## Searching among films with (010) faces for a chosen minimum direct gap

Here we search 10 films with (010) faces for a minimum direct gap of 3.245 eV, allowing 0.100 eV. The calculations use PBEsol in the unnamed plane-wave code and treat one candidate at a time. Before starting, it helps to recall the mean nearest-neighbour distance of the candidates, known from earlier calculations:

| candidate | crystal structure | film | mean nearest-neighbour distance (Å) |
|---|---|---|---|
| Sc2GaInN4(010) | P2_1/m | 7.9 Å | 2.06 |
| ZrTiPb2O6(010) | Amm2 | 4.0 Å | 1.98 |
| NaInI2(010) | – | 12 Å, Na at the surface | 3.17 |
| ThTi2O6(010) | C2/m | 3.8 Å | 1.86 |
| AlGaIn3P5(010) | Cm | 8.1 Å | 2.40 |
| NaCdSb(010) | Pnma | 11.8 Å | 2.95 |
| SrS3(010) | Aea2 | 8.1 Å | 2.29 |
| Y2Hf2O7(010) | C2/m | 4.7 Å | 1.99 |
| Mg2TaN3(010) | C2/m | 13.9 Å | 2.08 |
| AlGa3PN3(010) | Cm | 6.7 Å | 1.92 |

Earlier results for films with (010) faces show that those with a larger mean nearest-neighbour distance mostly have a smaller minimum direct gap. We use this to guide the choice of candidates. The first candidate is Mg2TaN3(010), and its minimum direct gap comes out as 0.255 eV. That lies below the target, so we look for a smaller mean nearest-neighbour distance. The choice is ThTi2O6(010), whose mean nearest-neighbour distance is 1.86 Å, and the result is 3.345 eV. With this, the target of 3.245 eV is met, and the search among the crystals ends.